**Matching a desired static permittivity across crystals of two elements**

We seek, among 12 crystals of two elements, a crystal whose static permittivity equals 8.50 to within 0.30, calculating the static permittivity of each candidate in turn with Quantum ESPRESSO using PBEsol.

Earlier calculations provide the band gap for every candidate, as summarised below.

| candidate | structure | band gap (eV) |
|---|---|---|
| SrCl2 | I4_1/amd | 5.51 |
| KBr | CsCl type | 3.99 |
| CsO | P-62m | 1.93 |
| MgSe | rock salt | 1.77 |
| CaC2 | P-1 | 1.22 |
| KCl | CsCl type | 5.00 |
| GeC | P6_3mc | 2.05 |
| AlAs | zinc blende | 1.34 |
| BaI2 | Pnma | 3.14 |
| RbN3 | P4/mmm | 3.71 |
| LiH | rock salt | 2.73 |
| KN3 | P4/mmm | 3.55 |

The choice of candidates was guided by earlier results for crystals of two elements, in which a larger band gap is mostly accompanied by a lower static permittivity.

The first candidate is SrCl2, whose static permittivity comes out as 5.32. Too low a result leads next to KBr, whose band gap of 3.99 eV is smaller, and the calculation gives 8.35. As this result meets the target within the tolerance, this crystal is the one being looked for, and the search was complete after two runs.